Target: a volume per atom of 13.15 Å³ for MnCdCoSi (P4mm), within 0.03 Å³. Calculations with PBEsol in VASP 6.6.1 search over biaxial strain in the (100) plane. Only the settings 0, +1.2, +2.4 and +3.6 % are available for runs.

Starting at 0 % gives 12.93 Å³.

So far the result is too low, and stretching a crystal usually gives it more volume. The search therefore moves to +1.2 %: 13.15 Å³. That is close enough to 13.15 Å³, within tolerance, so no further run is made.